### Locating the share of As replaced by Sb at which GaIn4As5 (Imm2) reaches the wanted mean nearest-neighbour distance

Task for GaIn4As5 (Imm2): tune the share of As replaced by Sb until the mean nearest-neighbour distance hits 2.70 Å, within 0.01 Å. All runs use PBEsol in VASP. We can run the calculations only at 0, 40, 60, 80 and 100 %.

The run at 100 % gives 2.75 Å. The first run sits at an end of the available settings and comes out too high. That leaves settings on one side only. Next is 80 %, which gives 2.70 Å. The result falls within the tolerance, and the search ends.